To find the biaxial strain in the (001) plane giving VO2 (rutile) a density of 4.63 g/cm³ (tolerance 0.02 g/cm³), a series of PBE calculations was carried out in VASP. Runs can be carried out at -2.4, -1.2, 0, +1.2 and +2.4 %, and nowhere in between.

The initial calculation, at 0 %, returns 4.60 g/cm³.

At this stage the result is too low. It is known that stretching a crystal usually lowers its density, so the search moved to -2.4 %, which gave 4.75 g/cm³.

Since the target falls between the values at -2.4 % and 0 %, -1.2 % is tried next. It gives 4.68 g/cm³.

Neither -1.2 % nor 0 % gives a result within the tolerance, although the target, 4.63 g/cm³, lies between them. The closer of the pair is 0 %, at 4.60 g/cm³. Interpolating linearly between them gives an estimate of about -0.5 %.